Of 16 crystals that contain zirconium, we looked for one with a formation energy of −1.451 eV/atom to within 0.080 eV/atom, calculating the formation energy with MACE-MPA-0+D3(BJ) in MACE for one candidate at a time. The table below lists the volume per atom of each candidate from earlier calculations.

| candidate | structure | volume per atom (Å³) |
|---|---|---|
| Sr2ZrHfO6 | P4/mmm | 14.3 |
| SrZr2PbO6 | P4/mmm | 14.6 |
| Sr2ZrSnO6 | P4/m | 13.8 |
| LiZr2BiO6 | Pmm2 | 14.5 |
| ZrHfSe2S2 | Cm | 23.0 |
| ZrSiO4 | Cmmm | 10.4 |
| Zr5HfN6O3 | Cm | 12.2 |
| SrZrTiPbO6 | Pmm2 | 13.7 |
| Zr2Hf3S10 | P-3m1 | 21.8 |
| ZrHf2TiO8 | I-42m | 11.0 |
| ZrS2 | Pca2_1 | 19.4 |
| ZrHf2S6 | P-3m1 | 21.7 |
| ZrTi2Pb3O9 | Pm | 13.6 |
| ZrHfSn2O8 | Cmm2 | 12.6 |
| ZrSeS | P3m1 | 23.4 |
| ZrTiO4 | P2_1/m | 11.0 |

Among crystals that contain zirconium, earlier results had shown that the formation energy was mostly higher where the volume per atom was larger. We used this to pick candidates.

1. The formation energy of Sr2ZrSnO6, the first candidate, was −2.987 eV/atom.
2. Since the result was too low, we chose ZrSeS, with a larger volume per atom of 23.4 Å³. It gave −1.500 eV/atom.

With this result the crystal was identified, and the search was complete.